### Strain along [001] under uniaxial stress as a route to a target volume per atom in WMo5 (P4/mmm)

The question here is the strain along [001] under uniaxial stress at which WMo5 (P4/mmm) attains a volume per atom of 15.582 Å³, within 0.010 Å³, and it is answered by calculations with EAM in LAMMPS. Runs could be performed at -2.4, -1.6, -0.8 and 0 % and at no other settings.

Starting at 0 %, the value obtained is 15.715 Å³. Here the value was too high, and stretching a crystal usually gives it more volume. The next setting chosen on that basis was -0.8 %, giving 15.659 Å³. By a linear estimate from the last two runs, the target lies at about -1.90 %. At -1.6 %, the nearest setting available, the value is 15.602 Å³. The last step went the right way but not far enough, so the next run is at -2.4 %, further on. It gives 15.546 Å³. In the end, none of the available settings is suitable. The target of 15.582 Å³ sits between the results of -2.4 % and -1.6 %, neither of which is close enough. The best available is -1.6 %, at 15.602 Å³, while linear interpolation points to about -1.89 %.